## Locating the biaxial strain in its plane that yields the required mean nearest-neighbour distance in NbMoS4 (single layer)

At which biaxial strain in its plane does the mean nearest-neighbour distance of NbMoS4 (single layer) come to 2.456 Å, within 0.002 Å? Calculations with r2SCAN, run in VASP, are used to find out. Runs can be carried out at 0, +1, +2 and +4 %, and nowhere in between.

A first run at 0 % yields 2.425 Å. At this stage the result is too low. It is known that stretching a crystal usually moves its atoms apart, so the search moved to +1 %, which gave 2.432 Å.

On a linear estimate from the two latest runs, the target lies near +4.4 %. The nearest setting is +4 %, giving 2.456 Å. This lies within the tolerance, so the search ends here.